Task: set the biaxial strain in the (100) plane so that the in-plane stress of HfTi3O8 (Cm) is -3.334 GPa, within 0.600 GPa. Method: r2SCAN. Program: VASP. Runs are possible only at -2, -1, +1 and +2 %.

The first run, at -2 %, gives -5.859 GPa.
Result so far: too low. From physics, more stretching needs more tensile stress. The search therefore continues with +1 %, which gives 2.878 GPa.
A linear estimate from the last two runs gives about -1.1 %. The run is made at -1 %, the nearest setting. Result: -2.950 GPa.
The result is close enough to the target. No further run is needed.